To identify a crystal with a band gap of 0.49 eV (tolerance 0.05 eV) among 10 crystals that contain arsenic, N12-SX calculations were run in VASP 6.6.1 for one candidate at a time. Prior to these calculations, the structures were relaxed with r2SCAN.

Known values of the mean atomic mass for all candidates were as follows.

```
candidate           mean atomic mass (u)
TaVSi2As2 (P4mm)                    73.0
LaAs2 (P2_1/c)                      96.3
In4SbAs3 (P-43m)                   100.7
In2BAsP2 (Cm)                       62.9
In2SbAs (P-4m2)                    106.6
In4Sb3As (P-43m)                   112.4
CaAlAsO (P6_3mc)                    39.5
InAs (zinc blende)                  94.9
GaIn2AsP2 (Cm)                      72.7
PtSbAs (P2_13)                     130.6
```

The choice was guided by earlier results for crystals that contain arsenic, in which a higher mean atomic mass mostly went with a smaller band gap.

Starting with GaIn2AsP2, we obtained 1.35 eV. As the last result was too high, the search moved to a higher mean atomic mass and took In4SbAs3 (100.7 u), giving 0.26 eV. The straight line through the previous two results reached the target at a mean atomic mass of about 94.8 u. Among those left, InAs was nearest, at 94.9 u, and its result was 0.50 eV. This crystal was therefore the one sought, and the search ended.